The search for a specified Fermi velocity among crystals of the CdI2 type

Among 12 crystals of the CdI2 type, we seek one with a Fermi velocity of 5.934 ×10⁵ m/s (within 0.200 ×10⁵ m/s). Candidates are calculated singly, with r2SCAN in GPAW, until one meets this. The geometries were not relaxed with the method used here but beforehand with rev-vdW-DF2.

The mean atomic mass is already known for every candidate and is listed in the table below.

```
candidate  mean atomic mass (u)
FeI2                     103.21
NiTe2                    104.63
WS2                       82.65
PdTe2                    120.54
FeBr2                     71.88
GeSe2                     76.86
FeCl2                     42.25
PtTe2                    150.09
PtSe2                    117.67
MnTe2                    103.38
CoTe2                    104.71
ReTe2                    147.14
```

For crystals of the CdI2 type, previous results indicate that the Fermi velocity is mostly higher where the mean atomic mass is higher. The search makes use of this when choosing the next crystal.

The first candidate is CoTe2, whose Fermi velocity comes out as 6.177 ×10⁵ m/s. As the result lies above the target, the next choice is FeI2, with a lower mean atomic mass of 103.21 u. It gives 1.458 ×10⁵ m/s. Since the value falls short of the target, the next candidate should have a higher mean atomic mass. This is NiTe2, at 104.63 u, which yields 5.877 ×10⁵ m/s. This crystal is therefore the one we were looking for, and no further candidates need checking.